### Finding the thickness of a film with (110) faces that gives Rb2Se (antifluorite) a chosen mean nearest-neighbour distance

My aim was to find the thickness of a film with (110) faces for which the mean nearest-neighbour distance of Rb2Se (antifluorite) comes to 3.45 Å with an accuracy of 0.01 Å. I did this with MACE-MPA-0 in MACE 0.3.16. The settings available to me were 5.7, 11.5, 17.2 and 23 Å, and no others.

At 23 Å, where I began, the value came out as 3.47 Å. I began with the extreme setting, but the value it gave was too high. All remaining settings lay on one side of it. With 11.5 Å I obtained 3.43 Å. Because the target fell between the values at 11.5 Å and 23 Å, I picked 17.2 Å as a point in between, which gave 3.45 Å. That is close enough to the target of 3.45 Å, and the search ended after three runs.